Setting biaxial strain in the (001) plane so that Ti3PdSi4 (Pm) has the wanted density

Which biaxial strain in the (001) plane gives Ti3PdSi4 (Pm) a density of 5.113 g/cm³, within 0.006 g/cm³? Each run is a PBEsol calculation in VASP 6.6.1. Calculations can be done at -2, -1, 0, +1 and +2 % only.

Initial setting 0 % gives 5.179 g/cm³.
The last result is too high, and stretching a crystal usually lowers its density. The next run therefore uses +2 % and gives 5.116 g/cm³.
That lies close enough to the target of 5.113 g/cm³, and the search stops here after two runs.